# Screening of films that contain hafnium for a set surface energy

Which of 8 films that contain hafnium has a surface energy of 1.42 J/m², within 0.02 J/m²? The surface energy is calculated with r2SCAN+D3(BJ)-ATM in the unnamed code, one candidate at a time. For the candidates, earlier calculations provide the mean nearest-neighbour distance listed here.

```
candidate	crystal structure	film	mean nearest-neighbour distance (Å)
HfO2(101)	P4_2/nmc	5.8 Å	2.08
HfN(001)	rock salt	9.1 Å	2.18
HfAl(11-20)	WC type	10.7 Å	2.85
HfTiSi3Ge(100)	C2	4.3 Å	2.48
HfSiO4(010)	Cmmm	6.5 Å	1.81
ScHfTaO6(100)	P4_2nm	9.6 Å	1.95
SrHfO3(100)	Pnma	8.7 Å	2.10
Hf2CN4(10-11)	P-3m1	11.3 Å	1.71
```

Earlier results for films that contain hafnium show that those with a larger mean nearest-neighbour distance mostly have a higher surface energy, and this guides the choice.

For the first candidate, HfAl(11-20), the result is 1.63 J/m².

Too high. Next comes HfTiSi3Ge(100), whose mean nearest-neighbour distance is smaller at 2.48 Å, and it gives 1.68 J/m².

Contrary to the rule of thumb, the value for HfTiSi3Ge(100) is further from the target, so more than mean nearest-neighbour distance matters. The search proceeds. HfO2(101) follows, as its mean nearest-neighbour distance of 2.08 Å is smaller and the last result was too high. The result is 1.41 J/m².

That value lies within the tolerance, and the search among crystals ends here after three runs.